Candidates are 9 crystals that contain fluorine. Want volume per atom at 12.9 Å³, within 0.3 Å³. r2SCAN+D3(BJ) in the unnamed plane-wave code, one at a time. Mean atomic mass for all candidates, known beforehand:

| candidate | mean atomic mass (u) |
|---|---|
| HfZnF6 (R-3) | 44.73 |
| Li2VO2F (C2/m) | 19.30 |
| KMgF3 (cubic perovskite) | 24.08 |
| LaF3 (Pnma) | 48.98 |
| HfGaP2F (P-6m2) | 65.83 |
| BiTeF (P6_3mc) | 118.53 |
| SnF4 (C2/c) | 38.94 |
| PH2C8OF3 (P-1) | 13.47 |
| RbSrCO3F (P-6m2) | 36.01 |

We pick using a trend seen before in crystals that contain fluorine. Those with a higher mean atomic mass mostly have a larger volume per atom. The trend is not assumed beyond crystals that contain fluorine. SnF4 first. Result: 11.5 Å³. Under target, so higher mean atomic mass next. Candidate LaF3, mean atomic mass 48.98 u. Result: 14.2 Å³. From the last two results, a straight line points to a mean atomic mass of about 44.15 u. Ran HfZnF6 (44.73 u): 13.7 Å³. Result: none. Wanted a crystal with a mean atomic mass between 38.94 u and 44.73 u. This follows from the results so far and the rule that guided the search. No remaining candidate has a value there. HfZnF6 was nearest, at 13.7 Å³.